# Search over strain along [001] under uniaxial stress for a target uniaxial stress of TiN (rock salt)

Runs with GFN1-xTB in tblite were carried out on TiN (rock salt) to find the strain along [001] under uniaxial stress that gives a uniaxial stress of 7.68 GPa, within 0.80 GPa. The runs are limited to -3, -1.5, +1.5 and +3 %, and no other settings can be calculated.

A first run was made at +1.5 %, giving 3.82 GPa. The value obtained so far is too low. Since more stretching needs more tensile stress, the next run is made with +3 %, which gives 7.28 GPa. The value is accepted, since it falls within the tolerance of the target. The search ends after two runs.